**A target Young's modulus among crystals that contain scandium**

Task: among 12 crystals that contain scandium, find one whose Young's modulus is 122 GPa, within 10 GPa. Candidates are computed one after another. We use LDA in Quantum ESPRESSO.

The table gives the formation energy for each candidate. These values come from earlier calculations.

| candidate | structure | formation energy (eV/atom) |
|---|---|---|
| YScN2 | P4/mmm | -2.1367 |
| LaSc3N | Pm-3m | -0.6653 |
| Sc3AuN | Pm-3m | -1.3565 |
| Sc2Al3GaN6 | P3m1 | -1.5712 |
| YSc2AlN4 | P2/m | -1.8992 |
| ScPt | CsCl type | -1.2340 |
| Sc2AlInN4 | P2/m | -1.4571 |
| ScInO3 | R3c | -2.8896 |
| Sc3PbS4 | Pm-3m | -1.5531 |
| YScInN3 | P3m1 | -1.4461 |
| LaSc3B | Pm-3m | -0.0135 |
| ScN | rock salt | -2.3385 |

For crystals that contain scandium, formation energies and Young's moduli mostly move in opposite directions in earlier results. So a higher formation energy points to a lower Young's modulus. The choice follows this rule.

First candidate: LaSc3B, with a Young's modulus of 73 GPa. Too low. The next candidate needs a lower formation energy. We take LaSc3N, at -0.6653 eV/atom. The result is 86 GPa. A linear estimate asks for a formation energy of about -2.4703 eV/atom. Of the remaining crystals, ScN is nearest, with -2.3385 eV/atom. This gives 422 GPa. The result lies above the target. So we move to a higher formation energy. ScPt, with -1.2340 eV/atom, gives 124 GPa. This matches the target of 122 GPa. The crystal sought is found after four runs.